For TiCu (P4/nmm), we need the biaxial strain in the (110) plane at which its Fermi velocity comes to 3.75 ×10⁵ m/s within 0.01 ×10⁵ m/s. We find it with PBE runs in GPAW 26.7.0. Any run has to use one of -3.6, -2.4, -1.2 and 0 %.

First, at -1.2 %: 3.78 ×10⁵ m/s. The value is above the target. With only one point, the direction is unclear, so we try -2.4 % and get 3.86 ×10⁵ m/s. The result moved away from the target. Going the other way, 0 % gives 3.75 ×10⁵ m/s. The target of 3.75 ×10⁵ m/s is thus met within the tolerance after three runs.